Which of the crystals that contain nickel reaches a given volume per atom

To find a crystal with a volume per atom of 11.2 Å³, within 0.3 Å³, candidates from a set of 11 crystals that contain nickel are calculated one by one. The calculations use PBE in VASP 6.6.1. The table below lists the mean atomic mass of each candidate, which was known before the search began.

\begin{tabular}{lrr}
\hline
candidate & structure & mean atomic mass (u) \\
\hline
NiAsP3 & P-1 & 45.31 \\
Fe2NiCu & P4/mmm & 58.48 \\
NiO & R-3m & 37.35 \\
VCd2Ni5C2 & P4/mbm & 59.32 \\
V6Ni7Si16 & Fm-3m & 40.20 \\
SrIn3Ni3 & Pmmn & 86.88 \\
La5NiPb3 & P6\_3/mcm & 152.76 \\
NiPd & P4/mmm & 82.56 \\
Al3NiRhIr & P4mm & 72.46 \\
FeNi3 & P-6m2 & 57.98 \\
SmMn2Ni4Ge4 & I-42m & 71.41 \\
\hline
\end{tabular}

Among crystals that contain nickel, earlier results suggest that a higher mean atomic mass mostly goes with a larger volume per atom. The search uses this to choose the next candidate.

1. The search begins with Fe2NiCu, which gives 11.6 Å³.
2. To bring the result down, the search picks a crystal with a lower mean atomic mass: FeNi3 (57.98 u). It gives 11.1 Å³.

This crystal meets the target of 11.2 Å³, which ends the search.